It is asked which of 13 crystals of the CdI2 type has a lattice parameter a of 4.27 Å, within 0.03 Å. The lattice parameter a is calculated with r2SCAN+D3(BJ) in VASP for one candidate at a time.

The mean atomic mass of each candidate is already known and is listed in the table below.

```
candidate  mean atomic mass (u)
HfO2                       70.2
NiSe2                      72.2
PtSe2                     117.7
NbTe2                     116.0
SnTe2                     124.6
ZrTe2                     115.5
MgBr2                      61.4
SnSe2                      92.2
TaO2                       71.0
TiTe2                     101.0
NbS2                       52.3
SiTe2                      94.4
GeSe2                      76.9
```

Earlier results for crystals of the CdI2 type show that those with a higher mean atomic mass mostly have a larger lattice parameter a. This is used to guide the choice of candidates.

A value of 3.21 Å results for HfO2, the first candidate.

The value is too low. The next candidate is therefore SnTe2, whose mean atomic mass is higher, at 124.6 u, and for which 4.28 Å is obtained.

Since this value lies within the tolerance, the crystal is identified as the one that was sought, two runs having been made in all.